Exercise: the shear strain between [100] and [001] that gives GaIn3As2P2 (P-4m2) a chosen minimum direct gap

Problem: for GaIn3As2P2 (P-4m2), which shear strain between [100] and [001] brings the minimum direct gap to 0.34 eV within 0.01 eV? Each trial is an r2SCAN+D4 calculation in VASP. All crystal structures had first been relaxed with PBE. The search is restricted to 0, +1.5, +3 and +4.5 %, since no other settings can be run.

A first run at +1.5 % yields 0.39 eV.

This is too high, and one run cannot show which way to go, so a second run is made at +3 %. It gives 0.35 eV.

This matches 0.34 eV within the tolerance, which ends the search.